EAM calculations in LAMMPS 22 Jul 2025 are used to find the biaxial strain in the (001) plane at which the density of FeCo (CsCl type) equals 8.381 g/cm³ to within 0.006 g/cm³. Runs are available at -3, -2, -1 and 0 % and at no other settings.

We begin at -2 % and obtain 8.460 g/cm³.

The value obtained so far is too high. Since stretching a crystal usually lowers its density, the next run uses -1 %, which gives 8.419 g/cm³.

The linear estimate from the last two runs is about -0.1 %. The nearest setting we can use is 0 %, and it gives 8.379 g/cm³.

With this result inside the tolerance, we stop after three runs.